## Screening crystals of space group I4/mmm for a target bulk modulus

The aim of this numerical experiment is to find, among 11 crystals of space group I4/mmm, one whose bulk modulus is 44 GPa within 6 GPa. The bulk modulus is calculated with PBE in the unnamed code, one candidate at a time. For each candidate, the mean nearest-neighbour distance is already known from previous calculations, as the table shows.

```
candidate    mean nearest-neighbour distance (Å)
W2MoN3                                    2.1332
CsRb4Ca2As3                               3.4293
Sc4InN5                                   2.2392
In5Sb3                                    3.3340
BaO2                                      1.8996
Sc2AlN3                                   2.1013
Be12Pt                                    2.1586
Y2ScAlN4                                  2.2790
Bi2SeO2                                   2.5377
KLaZrSnO6                                 2.2184
NbGe2                                     2.7843
```

Since earlier results for crystals of space group I4/mmm show a lower bulk modulus mostly accompanying a larger mean nearest-neighbour distance, this relation serves as a guide in the search. We begin with Sc4InN5, and the calculation gives 189 GPa. Because the last result is too high, we move to NbGe2, whose mean nearest-neighbour distance of 2.7843 Å is larger. The calculation yields 139 GPa. This is too high, so the next candidate should have a larger mean nearest-neighbour distance. We choose In5Sb3, whose mean nearest-neighbour distance is 3.3340 Å, and obtain 41 GPa. Since the value falls inside the tolerance, the search ends here with this crystal as the one sought.